### Searching crystals that contain nitrogen for a target minimum direct gap

The question is which of 12 crystals that contain nitrogen has a minimum direct gap of 3.1 eV, within 0.1 eV. The minimum direct gap is calculated with mTASK in VASP 6.6.1, one candidate at a time. Structural relaxation preceded these calculations and used r2SCAN.

Each candidate comes with a known mean atomic mass, listed here.

```
candidate  structure  mean atomic mass (u)
Al3InN4         Pmm2                  31.5
CaMg2BiN      P4/mmm                  62.3
CaMg2PN       P4/mmm                  26.7
MgMoN2      P6_3/mmc                  37.1
CdCN2           R-3m                  38.1
Cd2HgC3N6       C2/m                  45.5
GaN         wurtzite                  41.9
AlN         wurtzite                  20.5
LuAl2CNO        R-3m                  45.2
HgSn2C3N6       C2/m                  46.5
Zr3N4          I-43d                  47.1
CaMg2SbN      P4/mmm                  44.9
```

The choice is guided by earlier results for crystals that contain nitrogen: in these, a higher mean atomic mass mostly comes with a smaller minimum direct gap.

Calculation starts with Zr3N4, whose minimum direct gap comes out at 1.3 eV. A value that is too low calls for a lower mean atomic mass, so Al3InN4, whose mean atomic mass is 31.5 u, is calculated next, giving 3.2 eV. This crystal is the one sought, which ends the search after two runs.